## Search for a target product of resistivity and mean free path among crystals of two elements

Among 10 crystals of two elements, a crystal is sought whose product of resistivity and mean free path equals 7.4 ×10⁻¹⁶ Ω m², within 0.2 ×10⁻¹⁶ Ω m². Each candidate is calculated in turn with PBEsol in VASP. Known from earlier calculations, the volume per atom of the candidates is as follows.

<table>
<tr><th>candidate</th><th>volume per atom (Å³)</th></tr>
<tr><td>SrAu5 (P6/mmm)</td><td>20.66</td></tr>
<tr><td>InPb (R-3m)</td><td>28.07</td></tr>
<tr><td>WMo (P2_1/m)</td><td>15.54</td></tr>
<tr><td>NiIr3 (Cu3Au type)</td><td>13.36</td></tr>
<tr><td>Pd3Ir (Cu3Au type)</td><td>14.35</td></tr>
<tr><td>AlCu3 (I4/mmm)</td><td>11.99</td></tr>
<tr><td>ZnAg (C2/m)</td><td>15.16</td></tr>
<tr><td>AlRu5 (P-6m2)</td><td>13.41</td></tr>
<tr><td>Pt5Mo (P-62m)</td><td>15.00</td></tr>
<tr><td>RhRu (P-3m1)</td><td>13.42</td></tr>
</table>

Among crystals of two elements, a larger volume per atom has mostly gone with a larger product of resistivity and mean free path in earlier results. The choice of candidate follows this.

For the first candidate, InPb, the product of resistivity and mean free path comes out as 9.1 ×10⁻¹⁶ Ω m².

The value is above the target. Moving to a smaller volume per atom, the search turns to SrAu5 (20.66 Å³), which gives 13.8 ×10⁻¹⁶ Ω m².

Against expectation from the volume per atom, the value for SrAu5 lies further from the target. Other factors evidently play a part, and the search continues. A smaller volume per atom is needed after this high result, and AlCu3, at 11.99 Å³, is calculated next, giving 7.3 ×10⁻¹⁶ Ω m².

Since its value falls within the tolerance, this crystal is the one sought.